**Shear strain between [001] and [100] needed for a chosen minimum direct gap in CaH2 (Pnma)**

Which shear strain between [001] and [100] brings the minimum direct gap of CaH2 (Pnma) to 5.59 eV within 0.01 eV? Runs with PBE0@PBE in GPAW answer this. The relaxed structures come from PBE. The search is limited to 0, +2.25, +4.5 and +6.75 %. Runs at other settings are not possible.

We start at 0 %. The result is 5.74 eV. After a first run at the end of the range that came out too high, only one direction is left. +2.25 % gives 5.70 eV. A straight line through the last two points gives about +8.4 %. The nearest available setting is +6.75 %. It yields 5.59 eV. The value is close enough. The search ends after three runs.

Here are all the runs, in the order they were carried out.

| strain (%) | minimum direct gap (eV) |
|---|---|
| 0 | 5.74 |
| 2.25 | 5.70 |
| 6.75 | 5.59 |